# Finding the pressure that gives Al2SbP (R3m) a chosen minimum optical phonon frequency

Let me now determine at which pressure the minimum optical phonon frequency of Al2SbP (R3m) equals 69.30 cm⁻¹ to within 0.80 cm⁻¹. I calculate it with r2SCAN, running VASP. Runs are possible at 0, 2, 4, 6 and 8 GPa, and at no other settings.

I begin at 0 GPa, which gives 80.15 cm⁻¹.

My first run used a setting at one end of the range, and the value came out too high. That leaves settings on one side only, so I try 2 GPa next, which gives 76.65 cm⁻¹.

A linear estimate based on the last two runs points to about 6.2 GPa. At 6 GPa, the nearest available setting, the result is 69.01 cm⁻¹.

This is near enough to 69.30 cm⁻¹, and the search is finished.